The question is which of 10 films that contain oxygen has an electron affinity of 2.48 eV, within 0.09 eV. The electron affinity is calculated with PBE in CP2K, one candidate at a time. Structural relaxation had been carried out separately, with PBEsol. Earlier calculations supply the band gap of the candidates, which the table below collects.

| candidate | crystal structure | film | band gap (eV) |
|---|---|---|---|
| ZrHfO4(010) | Pmmn | 7.2 Å | 3.6 |
| Ca2SnO4(010) | Pbam | 9.7 Å | 2.7 |
| LaSbO4(010) | Pbcn | 6.5 Å | 2.6 |
| AlIn2Cu3O6(100) | C2/m | 15.2 Å | 0.4 |
| Y2Si2O7(110) | C2/m | 16.1 Å | 4.3 |
| ZrTiO4(100) | C2 | 7.3 Å | 3.1 |
| YTaO4(100) | P2_1 | 5.1 Å | 3.0 |
| V2O5(010) | Pmmn | 5.8 Å | 1.6 |
| YGaO3(001) | C2/m | 6.0 Å | 2.2 |
| MgSiO3(100) | Pnma | 9.9 Å | 3.5 |

For films that contain oxygen, earlier results show that a larger band gap mostly goes with a smaller electron affinity, and this guides the choice. For YTaO4(100), the first candidate, the electron affinity comes out as 3.77 eV. Too high. Moving to a larger band gap, the next candidate is Y2Si2O7(110) (4.3 eV), which gives 1.98 eV. A linear estimate from the last two results places the target near a band gap of 3.9 eV. The closest remaining candidate is ZrHfO4(010) (3.6 eV), which gives 2.44 eV. This crystal matches the target, and the search ends here.